# Finding a crystal with a given electron affinity among films that contain aluminium

The aim is to find which of 10 films that contain aluminium has an electron affinity of 4.295 eV, within 0.050 eV. The electron affinity is calculated with r2SCAN in the unnamed code, one candidate at a time.

For each candidate, the band gap has been computed before. The following table lists these values.

```
candidate	crystal structure	film	band gap (eV)
AlGaInAs3(10-10)	P6_3mc	3.5 Å	1.90
Al2GaIn2As5(11-20)	R3m	6.2 Å	0.72
ScAlGaN3(11-20)	P3m1	8.1 Å	2.19
SrAlGaSe4(101)	P4/nbm	7.2 Å	2.45
Al2Ga3Sb4As(100)	Imm2	4.3 Å	1.06
GaAlAs2(110)	I-42d	10.0 Å	1.13
AlGa3P2N2(010)	Cm	5.3 Å	1.23
AlBP2(100)	C2/m	5.9 Å	0.20
Mg2AlAgS4(100)	I-42m	14.2 Å	1.98
Al4Sb3As(11-20)	R3m	8.5 Å	1.14
```

The search is guided by a trend seen in earlier results for films that contain aluminium, where a larger band gap mostly comes with a smaller electron affinity.

1. For Al2GaIn2As5(11-20), the first candidate, the result is 4.667 eV.
2. The result lies above the target, so the next choice is GaAlAs2(110), with a larger band gap of 1.13 eV. This gives 4.276 eV.

This crystal meets the requirement, and the search is complete after two runs.